Locating the strain along [001] under uniaxial stress at which MgCdTe2 (P-4m2) reached the desired uniaxial stress

We sought the strain along [001] under uniaxial stress at which MgCdTe2 (P-4m2) had a uniaxial stress of −0.32 GPa, within 0.03 GPa, and answered the question with PBE+D3(BJ) in SIESTA. Only the settings -2.4, -1.2, +1.2 and +2.4 % were open to calculation.

The value obtained in the first run, at −2.4 %, was −0.38 GPa.

So far the result had been too low. It is known that more stretching needs more tensile stress. The search therefore moved to +1.2 %, and this gave 0.28 GPa.

With the target between the values at −2.4 % and +1.2 %, the search continued at −1.2 %, in between, where it gave −0.23 GPa.

−2.4 % and −1.2 % were neighbouring settings, and the target of −0.32 GPa lay between their results, yet neither came within the tolerance. The closer was −2.4 %, with −0.38 GPa. A straight line between the two results reached the target at about −1.9 %.